Among 11 crystals that contain titanium, we looked for one with a transverse speed of sound of 5.754 km/s, within 0.100 km/s. The transverse speed of sound was calculated with MACE-MPA-0 in MACE, candidate by candidate.

Each candidate came with a known mean atomic mass, shown below.

```
candidate            mean atomic mass (u)
TiMoC (P3m1)                           52
Ti3Al2Ni2Cu3 (Amm2)                    51
Ti2Al3C4 (P6_3/mmc)                    25
TiNiWMo (F-43m)                        97
TiIrRuW (P4mm)                        131
Zr3Ti3WN7 (Cm)                         50
TiAlCoAg (P4mm)                        60
ZrTi2NbSi4 (Pm)                        49
HfTi2TaO8 (Imm2)                       49
MgTi2ZnO6 (Cm)                         28
Ti4AlN5 (C2/m)                         29
```

The choice followed earlier results for crystals that contain titanium. In these, the transverse speed of sound was mostly lower where the mean atomic mass was higher.

A first calculation on MgTi2ZnO6 gave a transverse speed of sound of 3.537 km/s. The value fell short, so we moved to a lower mean atomic mass. Ti2Al3C4, at 25 u, gave 5.787 km/s. This was the one. It met the target of 5.754 km/s, and the search ended after two runs.